Finding the isotropic strain that gives MgS (rock salt) a set shortest interatomic distance

The shortest interatomic distance of MgS (rock salt) depends on the isotropic strain. We look for the setting that gives 2.576 Å, within 0.005 Å. Each run uses PBEsol in the unnamed plane-wave code. Only a fixed set of settings is available: -2.5, -2, -1, 0, +1.5 and +3 %.

We start at -2.5 %. The result is 2.526 Å. Physics points the way here: stretching the lattice lengthens the bonds. With the value too low, we pick -2 %. The result is 2.539 Å.

The last two runs give a linear estimate of about -0.58 %. We choose -1 %, the closest setting, and find 2.565 Å. The value moves toward the target but stops short. We push on to 0 %. This gives 2.591 Å. The target of 2.576 Å sits between the results of -1 % and 0 %, two adjacent settings. Neither is close enough. So the search stops here. The nearer one is -1 %, which gives 2.565 Å. A straight line between them meets the target at about -0.58 %.